### MgCu5S6 (Cm): matching a target density of states near the Fermi level by varying the share of Cu replaced by Al

The task was to set the share of Cu replaced by Al so that MgCu5S6 (Cm) had a density of states near the Fermi level of 0.611 states/eV per atom, within 0.006 states/eV per atom. Calculations with r2SCAN in the unnamed plane-wave code answered it. The geometries came from an earlier relaxation with PBE. We could run the calculations at 0, 6.67, 10 and 20 % and at no other settings.

The first run was at 10 %. It gave 0.675 states/eV per atom. This was too high. With one run only, the direction was unknown. A run at 20 % gave 0.611 states/eV per atom. That fell within the tolerance. No further run was needed.